Using GPAW with PBEsol, we searched for the biaxial strain in the (100) plane that brought the mean nearest-neighbour distance of CaBr2 (Pnnm) to 2.851 Å, within a tolerance of 0.002 Å. Only the settings -2.4, -1.2, 0, +1.2 and +2.4 % were available for the calculations.

A first calculation was performed at 0 % and yielded 2.871 Å. The next step followed from the fact that stretching a crystal usually moves its atoms apart. Given that the value so far was too high, -1.2 % was evaluated and produced 2.861 Å. A linear estimate based on the last two runs gave about -2.4 %, and the next calculation was made at the nearest setting, -2.4 %. It gave 2.852 Å. This met the target of 2.851 Å within the tolerance, completing the search after three runs.